Calculations with PBE in Quantum ESPRESSO are carried out on 15 films that contain tantalum, one at a time, to find one with a surface energy of 1.69 J/m², within 0.10 J/m².

Earlier calculations provide the mean nearest-neighbour distance for every candidate, as summarised in the following table.

```json
[
  {"candidate": "LaTaN2F2(110)", "crystal structure": "Cmc2_1", "film": "3.7 Å", "mean nearest-neighbour distance (Å)": 2.040},
  {"candidate": "TaNb3(110)", "crystal structure": "Fm-3m", "film": "9.4 Å", "mean nearest-neighbour distance (Å)": 2.771},
  {"candidate": "TaW2Mo2(110)", "crystal structure": "I4/mmm", "film": "6.8 Å", "mean nearest-neighbour distance (Å)": 2.681},
  {"candidate": "TaNO(001)", "crystal structure": "C2/m", "film": "12.9 Å", "mean nearest-neighbour distance (Å)": 1.947},
  {"candidate": "Ta3Si4Ge2(001)", "crystal structure": "C2", "film": "13.3 Å", "mean nearest-neighbour distance (Å)": 2.602},
  {"candidate": "LiTaO3(0001)", "crystal structure": "R-3", "film": "19.3 Å", "mean nearest-neighbour distance (Å)": 1.956},
  {"candidate": "TaNb2CN2(001)", "crystal structure": "Immm", "film": "4.7 Å", "mean nearest-neighbour distance (Å)": 2.145},
  {"candidate": "TaMoN2(10-10)", "crystal structure": "P-3m1", "film": "7.5 Å", "mean nearest-neighbour distance (Å)": 2.136},
  {"candidate": "ZrTaCN(11-20)", "crystal structure": "P3m1", "film": "7.9 Å", "mean nearest-neighbour distance (Å)": 2.143},
  {"candidate": "Ta2WMo3(010)", "crystal structure": "Amm2", "film": "9.2 Å", "mean nearest-neighbour distance (Å)": 2.729},
  {"candidate": "Hf2TaC3(001)", "crystal structure": "I4/mmm", "film": "20.6 Å", "mean nearest-neighbour distance (Å)": 2.239},
  {"candidate": "TaNbO5(100)", "crystal structure": "Pmn2_1", "film": "5.8 Å", "mean nearest-neighbour distance (Å)": 1.877},
  {"candidate": "Ta2AlCu(110)", "crystal structure": "Pmmm", "film": "4.6 Å", "mean nearest-neighbour distance (Å)": 2.688},
  {"candidate": "Ta2WCN2(010)", "crystal structure": "Amm2", "film": "13.8 Å", "mean nearest-neighbour distance (Å)": 2.047},
  {"candidate": "TaCo3(0001)", "crystal structure": "R-3m", "film": "10.4 Å", "mean nearest-neighbour distance (Å)": 2.489}
]
```

For films that contain tantalum, previous results indicate that the surface energy is mostly higher where the mean nearest-neighbour distance is larger. The next candidate is chosen on this basis. The search begins with TaNbO5(100). Its surface energy is calculated to be 0.61 J/m². Since the result falls short of the target, the next candidate should have a larger mean nearest-neighbour distance. Hf2TaC3(001), at 2.239 Å, is selected and yields 1.66 J/m². This crystal meets the criterion, and no further candidates need to be examined.